### ZrGeO4 (Cmmm): setting the minimum optical phonon frequency by strain along [100] under uniaxial stress

We look for the strain along [100] under uniaxial stress that gives ZrGeO4 (Cmmm) a minimum optical phonon frequency of 129.72 cm⁻¹, to within 1.00 cm⁻¹. Each run is a PBEsol calculation in VASP 6.6.1. We may pick from 0, +1, +2 and +3 %. No other setting can be run.

The first run, at 0 %, gives 122.66 cm⁻¹.

At the end of the range, the first run gave a value that is too low. That leaves settings on one side only. Next is +1 %, which gives 130.13 cm⁻¹.

This is within the tolerance. The search ends.